**Which of the crystals of space group P4mm has the formation energy we need**

The question was which of these 14 crystals of space group P4mm reaches a formation energy of -0.92 eV/atom, give or take 0.10 eV/atom. I worked through them one by one with PBEsol in the unnamed plane-wave code. For each candidate, the mean nearest-neighbour distance is known from calculations done before:

| candidate | mean nearest-neighbour distance (Å) |
|---|---|
| Ti2Nb2CN3 | 2.11 |
| Na2Ag2TeSe | 2.88 |
| LaInAg2Se2O2 | 2.49 |
| NbAlRhW | 2.67 |
| Sr2ZrTiO6 | 2.09 |
| TiTaW2 | 2.73 |
| Ti2CuRh | 2.57 |
| Co3Ag3Sn2 | 2.61 |
| SrHg2AsP | 2.74 |
| SrZn2AsP | 2.55 |
| Al3NiRhIr | 2.53 |
| Th2AsIO2 | 2.62 |
| SrCd2AsP | 2.71 |
| ZrTiMo2N4 | 2.15 |

Among crystals of space group P4mm, a larger mean nearest-neighbour distance has mostly gone with a higher formation energy in earlier results. I let that steer which candidate to try.

First up was SrZn2AsP, at -0.56 eV/atom. Too high. Next I took LaInAg2Se2O2, whose mean nearest-neighbour distance is smaller (2.49 Å), and got -1.27 eV/atom. Following a straight line through the last two results, the target lies at a mean nearest-neighbour distance of about 2.52 Å. The nearest crystal left is Al3NiRhIr (2.53 Å), and its result was -0.89 eV/atom. So this one fits, and I did not need to look further.